Which shear strain between [001] and [110] brings Ca3SnO (Pm-3m) to the wanted mean nearest-neighbour distance?

We calculate the mean nearest-neighbour distance of Ca3SnO (Pm-3m) with r2SCAN+D3(BJ) in VASP 6.6.1 at several values of the shear strain between [001] and [110], and stop when it reaches 2.5949 Å within 0.0004 Å. At present the workflow accepts just the settings 0, +1.2, +2.4 and +3.6 %.

The first result is 2.5975 Å, at 0 %.

At the outermost setting the first run gives a value that is too high. The remaining candidates all lie on one side, and the next run, with +1.2 %, gives 2.5947 Å. That meets the tolerance, and the search for 2.5949 Å ends here.